Calculations with PBE in GPAW 26.7.0 are performed on one candidate at a time to find which of 10 films that contain zinc has an electron affinity of 3.222 eV, within 0.060 eV. The calculations were carried out on structures that had already been relaxed with r2SCAN.

Values of the band gap are available from earlier calculations for all candidates and are collected in the table below.

| candidate | crystal structure | film | band gap (eV) |
|---|---|---|---|
| Zn2SnO4(010) | Pbam | 14.6 Å | 1.34 |
| ZnSiP2(110) | I-42d | 5.7 Å | 0.33 |
| MgZn2Se3(010) | Imm2 | 18.3 Å | 1.93 |
| ZnCdTe2(11-20) | P3m1 | 6.6 Å | 2.00 |
| ZnCd2Te3(100) | Imm2 | 8.9 Å | 1.60 |
| ZnCdSe2(11-20) | P3m1 | 8.2 Å | 1.82 |
| ZnCdTeSe(11-20) | R3m | 8.6 Å | 1.50 |
| Zn2BeSeS2(010) | Imm2 | 22.2 Å | 2.64 |
| Zn2TeSe(11-20) | R3m | 8.3 Å | 1.75 |
| ZnS(001) | P4_2/mnm | 3.8 Å | 3.46 |

In earlier results for films that contain zinc, crystals with a larger band gap were mostly found to have a smaller electron affinity, and this was taken into account in choosing the next candidate. For ZnCd2Te3(100), the first crystal calculated, the electron affinity comes out as 3.651 eV. The value is too high, and MgZn2Se3(010), having a larger band gap of 1.93 eV, is therefore examined. It gives 4.074 eV. The value for MgZn2Se3(010) does not follow the rule of thumb and lies further from the target. Other factors besides the band gap must therefore play a role, and the search goes on. To lower the result, a crystal with a larger band gap is selected: Zn2BeSeS2(010) (2.64 eV). Its calculation yields 3.206 eV. This crystal is therefore the one that was sought, and the search was concluded after three runs.